## Finding the strain along [100] under uniaxial stress that gives Ge5Pb (C2/m) a chosen density

For Ge5Pb (C2/m), we look for the strain along [100] under uniaxial stress that gives a density of 5.964 g/cm³, to within 0.006 g/cm³. Each run is a WC calculation in SIESTA 5.4.2. Only the settings -1.5, 0, +1.5 and +3 % are open to calculation, and no values in between can be tried.

At -1.5 %, the starting point, the result is 6.089 g/cm³. So far the value is too high. Physics gives a clear hint here: stretching a crystal usually lowers its density. Following that hint, we move to +1.5 % and obtain 6.007 g/cm³. By a straight-line estimate from the two latest runs, we need about +3.1 %. The closest setting is +3 %, which gives 5.966 g/cm³. This result lies within the tolerance, which completes the search.

The following table summarizes each run described so far, keeping the order in which they were made.

```
strain (%),density (g/cm³)
-1.5,6.089
1.5,6.007
3,5.966
```